To find the biaxial strain in the (001) plane for which the maximum zone-centre phonon frequency without LO shift of MgF2 (rutile) equals 539 cm⁻¹ within 2 cm⁻¹, we run a series of r2SCAN calculations in VASP 6.6.1. The choice is restricted to the settings -3, -2, -1 and 0 %, since runs are possible at these values only.

The search begins at 0 %, with a result of 526 cm⁻¹.

With the first run already at an end of the range and its value too low, there was just one direction left to go. Moving that way to -2 % gave 556 cm⁻¹.

A straight line through the last two runs reaches the target at about -0.9 %. The nearest available setting is -1 %, which gives 539 cm⁻¹.

That does it. The run at -1 % gives 539 cm⁻¹, which meets the target after three runs.